Among 12 crystals that contain tin, I looked for one with a Debye temperature of 189.8 K (within 20.0 K), calculating candidates one by one with PET-MAD-S 1.6 in UPET 0.3.1. Below, the candidates are listed with their mean atomic mass, known in advance.

```
candidate,mean atomic mass (u)
AlAuSn2 (P-3m1),115.3
Sn4TeSe3 (Pm-3m),104.9
Si2Ge3Sn (Cmc2_1),65.5
Si7Ge4Sn (Cm),50.5
SiSnC2 (P3m1),42.7
Si3Ge2SnC2 (P3m1),46.5
Si4SnC5 (P3m1),29.1
ZnSnAs2 (P3m1),83.5
Si4GeSnN8 (Pm),29.7
NaLiSn4As4 (P2/m),80.4
Ba3TiSn2O9 (P-3m1),56.1
SnH2 (fluorite),40.2
```

Among crystals that contain tin, a higher mean atomic mass has generally gone together with a lower Debye temperature in earlier results. The selection here is guided accordingly. The calculation for NaLiSn4As4, the first candidate, gives 213.2 K. The value is too high. Moving to a higher mean atomic mass, the next candidate was Sn4TeSe3, with 104.9 u, and it gave 214.8 K. This result for Sn4TeSe3 runs against the expected trend, so the mean atomic mass cannot be relied on entirely. Since the result is above the target, I chose a crystal with a higher mean atomic mass, namely AlAuSn2 (115.3 u), which gave 194.6 K. This crystal is accordingly the one that was being looked for, and no further candidates need to be examined.